At which pressure does the mean nearest-neighbour distance of KNaTa2O6 (Amm2) come to 2.1330 Å, give or take 0.0010 Å? We answer this with PBEsol runs in VASP. The available settings are limited to 0, 2.5, 5, 7.5 and 10 GPa, and the answer must be sought among these.

We started at 5 GPa and got 2.1259 Å.

2.5 GPa is the next setting to try, since the current value is too low and pressure usually brings the atoms closer together. It comes out at 2.1336 Å. That matches 2.1330 Å within the tolerance. Search finished.